The aim is to find the biaxial strain in the (001) plane at which TiNb3Co8 (P-4m2) has a mean nearest-neighbour distance of 2.4975 Å, within 0.0020 Å. Method: PBE in Quantum ESPRESSO. The available settings are -1.5, -1, -0.5 and 0 %, and no others can be run.

The search starts at -0.5 %, with a result of 2.4892 Å. The value so far is too low. Since stretching a crystal usually moves its atoms apart, the next setting is 0 %. It gives 2.4968 Å. Close enough to the target. Search finished after two runs.